# Searching crystals of space group P6_3/mmc for a target maximum zone-centre phonon frequency without LO shift

Target: maximum zone-centre phonon frequency without LO shift of 669.97 cm⁻¹ ± 20.00 cm⁻¹ among 12 crystals of space group P6_3/mmc. Candidates are calculated one by one with MACE-MPA-0 in MACE 0.3.16. Known mean nearest-neighbour distances of the candidates, from earlier calculations:

<table>
<tr><th>candidate</th><th>mean nearest-neighbour distance (Å)</th></tr>
<tr><td>Ti3GeC2</td><td>2.22</td></tr>
<tr><td>Ti4Al3C6</td><td>2.07</td></tr>
<tr><td>VCoP2</td><td>2.28</td></tr>
<tr><td>VCu3</td><td>2.60</td></tr>
<tr><td>Na3Sb</td><td>3.12</td></tr>
<tr><td>Fe2Pb</td><td>2.65</td></tr>
<tr><td>SrCuP</td><td>2.64</td></tr>
<tr><td>Na3As</td><td>2.97</td></tr>
<tr><td>Ti3Al</td><td>2.83</td></tr>
<tr><td>Nb2GaC</td><td>2.36</td></tr>
<tr><td>Ta3CrC2</td><td>2.29</td></tr>
<tr><td>Na3Bi</td><td>3.20</td></tr>
</table>

For crystals of space group P6_3/mmc, earlier results link mean nearest-neighbour distance and maximum zone-centre phonon frequency without LO shift: where the mean nearest-neighbour distance is larger, the maximum zone-centre phonon frequency without LO shift is mostly lower. This sets the order of the search.

The first candidate is Ta3CrC2. Its maximum zone-centre phonon frequency without LO shift comes out as 633.29 cm⁻¹. To bring the value up, Ti3GeC2 is chosen for its smaller mean nearest-neighbour distance (2.22 Å). Result: 672.76 cm⁻¹. This crystal meets the target within the tolerance. The search stops here.